### Screening crystals that contain lead for a target Debye temperature

The question is which of 13 crystals that contain lead has a Debye temperature of 201.4 K, within 20.0 K. The Debye temperature is calculated for one candidate at a time with PBEsol in GPAW.

The following table gives the mean atomic mass of each candidate, which is already known.

```json
[
  {"candidate": "CdPb2Te2S (P-3m1)", "mean atomic mass (u)": 135.7},
  {"candidate": "Ti2SnPbO6 (I4mm)", "mean atomic mass (u)": 51.8},
  {"candidate": "Cd3PbS4 (Pm-3m)", "mean atomic mass (u)": 84.1},
  {"candidate": "SrPb2 (CdI2 type)", "mean atomic mass (u)": 167.3},
  {"candidate": "Si7PbC8 (F-43m)", "mean atomic mass (u)": 31.2},
  {"candidate": "Zn3PbSe2S2 (Cmm2)", "mean atomic mass (u)": 78.2},
  {"candidate": "SrTi2PbO6 (Pmm2)", "mean atomic mass (u)": 48.7},
  {"candidate": "ZrPb2O6 (P-3m1)", "mean atomic mass (u)": 66.8},
  {"candidate": "Mg2SiPbP4 (I-4)", "mean atomic mass (u)": 51.0},
  {"candidate": "Si3PbC4 (P3m1)", "mean atomic mass (u)": 42.4},
  {"candidate": "BaSrPb4 (P2/m)", "mean atomic mass (u)": 175.6},
  {"candidate": "Ba3PbS4 (Pm-3m)", "mean atomic mass (u)": 93.4},
  {"candidate": "SnPbSeS (R3m)", "mean atomic mass (u)": 109.2}
]
```

Guiding the choice is a trend seen in earlier results for crystals that contain lead, where a higher mean atomic mass mostly goes with a lower Debye temperature.

First in line is Si7PbC8, whose Debye temperature is 843.2 K.

With the result too high, SrPb2 is chosen for its higher mean atomic mass of 167.3 u. It yields 137.1 K.

The value lies below the target, so the search turns to a lower mean atomic mass and takes CdPb2Te2S, at 135.7 u. This gives 179.5 K.

A straight line through the last two results puts the target at a mean atomic mass of about 119.4 u. Of those left, SnPbSeS (R3m) comes nearest (109.2 u), and it gives 240.3 K.

After four runs, the screen ends without a match. Going by the results so far and the rule that guided the search, the wanted crystal should have a mean atomic mass between 109.2 u and 135.7 u, yet none of the untried candidates falls in that range. The closest result was that of CdPb2Te2S, with 179.5 K.